Using PBE in Quantum ESPRESSO, I searched for the biaxial strain in the (0001) plane at which MgO (wurtzite) has a minimum direct gap of 3.179 eV, within 0.010 eV. Calculations are possible at 0, +0.75, +1.5 and +2.25 % only, and at no other setting.

At 0 %, the first run gives 3.417 eV. My first run used a setting at one end of the range, and its value came out too high. That leaves only the settings on one side, so I ran +1.5 % next. It gives 3.248 eV.

A straight line through the two latest runs points to about +2.11 %. The nearest available setting is +2.25 %, where I obtained 3.179 eV. This is within the tolerance, so I ended the search here.